The task was to find the biaxial strain in the (010) plane at which the in-plane stress of Hf5SnN6 (C2/m) reached -7.092 GPa, within 0.600 GPa. This was answered with calculations using MACE-MPA-0 in MACE. Runs could be carried out only at -2.4, -1.2, +1.2 and +2.4 %.

The search began with a run at +2.4 % and a result of 5.393 GPa. Because more stretching needs more tensile stress, a value that was too high pointed towards +1.2 %. The run at +1.2 % gave 2.738 GPa.

A linear estimate from the last two runs put the target at about -3.2 %, so we ran at -2.4 %, the closest setting available. It gave -7.443 GPa. The value fell within the tolerance around the target of -7.092 GPa, which ended the search.